**Picking one of the crystals of space group R3 by its formation energy**

This page tracks a search through 17 crystals of space group R3 for a formation energy of −2.2441 eV/atom within 0.0800 eV/atom, with each candidate calculated separately in the unnamed plane-wave code at the HSE06 level. For each candidate, the volume per atom is known from earlier work, and the table below summarises it.

```
candidate   volume per atom (Å³)
Mg2GeSnS6                   19.9
YIn3O6                      13.1
Al3Co4Si                    11.3
TiZn2SnO6                   10.9
Mg2SiGeSe6                  21.7
HfTiZn2O6                   10.9
Mg2HfTiO6                   10.8
Mg2GeSnO6                   10.4
ZrTiZn2O6                   10.9
LiNb2AgO6                   11.7
HfZn2SiO6                   10.0
TiZn2GeO6                    9.8
TiZn2PbO6                   11.2
HfZn2SnO6                   11.5
Li2TaNbSe6                  22.1
LiTa2AgO6                   11.6
Mg2TiGeSe6                  22.4
```

To pick candidates, we rely on what earlier results for crystals of space group R3 show: those with a larger volume per atom mostly also have a higher formation energy. A first calculation for YIn3O6 gives a formation energy of −2.1155 eV/atom. The target lies below this value. The next crystal should have a smaller volume per atom, and LiNb2AgO6, at 11.7 Å³, is chosen. Its result is −2.2767 eV/atom. With this result the search is complete, as this crystal is the one we set out to find.